Locating the shear strain between [110] and [001] at which BP (zinc blende) reaches the wanted minimum direct gap

At which shear strain between [110] and [001] does the minimum direct gap of BP (zinc blende) come to 3.837 eV, within 0.030 eV? We answer this with r2SCANh runs in VASP 6.6.1. The setup allows runs at 0, +1.5, +3 and +4.5 % and at no other settings.

The run at 0 % gives 4.248 eV. Since the first run already uses an extreme setting and its value is too high, the search can only move one way. +3 % is next and gives 3.830 eV. That lies close enough to 3.837 eV, and the search ends after two runs.